**Which value of the strain along [110] under uniaxial stress brings ZrO2 (P4_2/nmc) to the wanted density**

I wanted to find the strain along [110] under uniaxial stress at which ZrO2 (P4_2/nmc) has a density of 6.185 g/cm³ (tolerance 0.007 g/cm³), so I ran VASP with PBEsol at several settings. Runs are possible only at -2, -1, 0, +1 and +2 %.

I started at 0 % and got 6.145 g/cm³. The value so far was too low. Since stretching a crystal usually lowers its density, I knew which side to go to, and the next run at −1 % gave 6.180 g/cm³. Close enough to the target, so I stopped here.